Target: a mean nearest-neighbour distance of 2.823 Å within 0.040 Å. Candidates: 11 crystals that contain yttrium. Calculations: LDA, VASP, one at a time. Candidates and their known mean atomic mass:

```
candidate             mean atomic mass (u)
YPtBi (half-Heusler)                164.32
Y5P2N3 (R-3m)                        54.85
YScGa2N4 (P4mm)                      41.17
YSe (rock salt)                      83.94
Y3CuN (Pm-3m)                        68.85
YAl5N6 (P4/mmm)                      25.65
LaY2BiSe4 (P4/mmm)                  105.20
RbYCuN2 (P-4m2)                      53.19
Y3MgN (Pm-3m)                        61.01
Y3Ga3In2 (P-6m2)                     88.19
Y2Sc5N7 (R-3m)                       35.76
```

In earlier results for crystals that contain yttrium, the mean nearest-neighbour distance is mostly larger where the mean atomic mass is higher. This is used to select among the candidates. For Y5P2N3, the first candidate, the mean nearest-neighbour distance is 2.507 Å. Too low, so a crystal with a higher mean atomic mass is next: Y3Ga3In2, with mean atomic mass 88.19 u. It gives 3.022 Å. Estimate (straight line, last two results): mean atomic mass of 75.31 u. Remaining candidate closest to it: Y3CuN, 68.85 u. Result: 2.513 Å. The last two results, joined by a straight line, place the target near a mean atomic mass of 80.63 u. YSe, with 83.94 u, comes nearest and gives 2.824 Å. The target is 2.823 Å, and this crystal meets it. Total: four runs.